Searching crystals of space group P4/mmm that contain tin for a wanted longitudinal speed of sound

This section looks for a crystal among 10 crystals of space group P4/mmm that contain tin whose longitudinal speed of sound is 4.44 km/s, give or take 0.08 km/s. Candidates are calculated one by one with SevenNet-l3i5 in SevenNet.

Each candidate's mean atomic mass is known in advance, as the following table shows.

| candidate | mean atomic mass (u) |
|---|---|
| CaHf2SnO6 | 61.18 |
| Mn6GeSn | 65.12 |
| BaHf2SnO6 | 70.90 |
| SrHf2SnO6 | 65.93 |
| KLaSn2O6 | 51.14 |
| Cu6PdSn | 75.80 |
| NaYSn2O6 | 44.53 |
| RbLaSn2S6 | 65.42 |
| BaSn2PbO6 | 67.79 |
| Ba3ZrSn2O9 | 58.98 |

The choice is guided by earlier results for crystals of space group P4/mmm that contain tin: those whose mean atomic mass is higher mostly have a longitudinal speed of sound that is lower.

The search opens with SrHf2SnO6, and its longitudinal speed of sound is 5.93 km/s. The last result is too high, which points to a crystal with a higher mean atomic mass. For Cu6PdSn, with 75.80 u, we get 4.42 km/s. That makes it the crystal the search was after, and it ends after two runs.